The task is to find, among 10 crystals that contain nitrogen, a crystal whose minimum direct gap is 5.109 eV to within 0.200 eV. Each candidate is calculated separately using VASP 6.6.1 with r2SCAN+rVV10. I start from earlier calculations, which give the mean nearest-neighbour distance for every candidate:

| candidate | structure | mean nearest-neighbour distance (Å) |
|---|---|---|
| Sc2InN3 | I4/mmm | 2.23 |
| B2PN | P-4m2 | 1.74 |
| MgHfN2 | R-3m | 2.21 |
| Sc2InBN4 | Cmmm | 2.03 |
| GaAlN2 | P3m1 | 1.90 |
| YN | WC type | 2.45 |
| YScAlN3 | Imm2 | 2.15 |
| NaCNO | R3m | 1.50 |
| MgTiN2 | R-3m | 2.11 |
| BN | NiAs type | 1.75 |

I used a trend from earlier results for crystals that contain nitrogen. Those with a larger mean nearest-neighbour distance mostly have a smaller minimum direct gap. First I calculated B2PN, and the minimum direct gap is 0.655 eV. The value is below the target. I therefore chose NaCNO, with its smaller mean nearest-neighbour distance of 1.50 Å, and got 5.123 eV. I therefore ended the search here, since this is the crystal I set out to find.